Here is how I found the strain along [0001] under uniaxial stress at which Ta2InSnS4 (P-6m2) has a mean nearest-neighbour distance of 2.531 Å, to within 0.002 Å. All runs were done with PBEsol in VASP. Runs are possible only at -1.5, -0.75, 0, +0.75 and +1.5 %, so that is the set of settings to choose from.

My starting point was 0 %, and the result there was 2.540 Å. Since the value was too high and stretching a crystal usually moves its atoms apart, the sensible next step was -0.75 %. It gave 2.532 Å. Since this lies within the tolerance, the search was complete after two runs.